Our task is to find, among 11 crystals that contain tin, a crystal with a maximum zone-centre phonon frequency without LO shift of 758.51 cm⁻¹, within 20.00 cm⁻¹. Each candidate is calculated in turn with MACE-MPA-0, using MACE 0.3.16. Before starting, we list the bulk modulus of each candidate, which is known from earlier calculations.

| candidate | bulk modulus (GPa) |
|---|---|
| AgAuPd2Sn (P3m1) | 88.74 |
| Si2Ge2Sn (Cm) | 66.89 |
| Sn4SeS7 (R3m) | 38.55 |
| La3Sn2N3O4 (Immm) | 149.75 |
| Si5Sn (P3m1) | 76.26 |
| VMoSn2S8 (C2/m) | 37.03 |
| In5Au3Sn3Sb (Amm2) | 47.26 |
| ZrHfGeSnO6 (R3m) | 112.76 |
| Ge4Sn (R3m) | 62.73 |
| ZnSnO2 (C2/m) | 67.87 |
| Ge3SnTe4 (C2/m) | 44.75 |

For crystals that contain tin, earlier results suggest that the bulk modulus and the maximum zone-centre phonon frequency without LO shift tend to rise together: a higher bulk modulus mostly comes with a higher maximum zone-centre phonon frequency without LO shift. This helps us choose among the candidates.

For the first candidate, ZnSnO2, the maximum zone-centre phonon frequency without LO shift comes to 547.49 cm⁻¹.

As the last result is too low, we pick AgAuPd2Sn, whose bulk modulus of 88.74 GPa is higher, and find 172.01 cm⁻¹.

Against the rule of thumb, the result for AgAuPd2Sn moved away from the target, so the bulk modulus alone does not settle the matter. We proceed with the next step. To raise the result, a candidate with a higher bulk modulus is selected: La3Sn2N3O4 (149.75 GPa), giving 763.26 cm⁻¹.

Since this is within the tolerance of the target, this crystal is the one we were looking for.